## Memo: lattice parameter c requirement and candidate selection among crystals of space group I4mm that contain oxygen

To find which of 11 crystals of space group I4mm that contain oxygen reaches a lattice parameter c of 8.8801 Å (within 0.0300 Å), candidates were run one by one with PW91 in SIESTA.

For guidance, the table gives the already known mean atomic mass of every candidate.

```
candidate  mean atomic mass (u)
WGeO5                     48.07
HfWO5                     63.19
WSnO5                     54.65
NbWO5                     50.96
WMoO5                     51.40
VWO5                      44.97
TiWO5                     44.53
TaNbO5                    50.55
TaVO5                     44.56
BaSrTi2O6                 41.67
TaSbO5                    54.67
```

Among crystals of space group I4mm that contain oxygen, a higher mean atomic mass has mostly gone with a larger lattice parameter c in earlier results, and the search uses this as a guide.

The first candidate is WSnO5, and its lattice parameter c comes out as 9.3964 Å.

Next, WGeO5, picked for its lower mean atomic mass of 48.07 u because the last value was too high. It returns 8.9122 Å.

The value is above target. A lower mean atomic mass should help, so VWO5 (mean atomic mass 44.97 u) was run next and gives 8.8876 Å.

That matches the target of 8.8801 Å, and the search ends after three runs.